Matching a target maximum zone-centre phonon frequency without LO shift within a set of crystals of space group Fd-3m

Among 10 crystals of space group Fd-3m, one with a maximum zone-centre phonon frequency without LO shift within 20 cm⁻¹ of 296 cm⁻¹ is sought. Calculations are performed with r2SCAN in VASP for a single candidate at a time. Values of the mean nearest-neighbour distance from earlier calculations are listed below for all candidates.

```
candidate,mean nearest-neighbour distance (Å)
ZrS2,2.5712
SnS2,2.5774
Nb,2.8624
Ir,2.6831
TaW,2.7957
NbW,2.7928
V2Si2O7,1.8191
TiS2,2.4273
VW,2.6684
Sc2Si2O7,1.8448
```

Earlier results for crystals of space group Fd-3m show that those with a larger mean nearest-neighbour distance mostly have a lower maximum zone-centre phonon frequency without LO shift. This guides the choice of candidates.

1. For ZrS2, the first candidate, the maximum zone-centre phonon frequency without LO shift comes out as 331 cm⁻¹.
2. This is too high, so a crystal with a larger mean nearest-neighbour distance is taken next. The choice is SnS2, with a mean nearest-neighbour distance of 2.5774 Å, and it gives 322 cm⁻¹.
3. Since the result is too high, the search moves to a larger mean nearest-neighbour distance. The candidate VW, whose mean nearest-neighbour distance is 2.6684 Å, gives 293 cm⁻¹.

This result matches the target within the tolerance, so the crystal is the one being looked for. The search required three runs.